We want the mean nearest-neighbour distance of MgHgI4 (P-4m2) to come to 2.7920 Å, give or take 0.0006 Å, and we look for the biaxial strain in the (001) plane that does this. Each run is a PBE+D3(BJ) calculation in VASP. Our choice is restricted to -1.5, -0.75, 0, +0.75 and +1.5 %, because these are the only settings at which a run can be done.

We start at 0 % and obtain 2.7889 Å. At this point the value is too low. Recall that stretching a crystal usually moves its atoms apart. Following this, we move to +0.75 %, which gives 2.7917 Å. Since this lies within the tolerance, we stop here.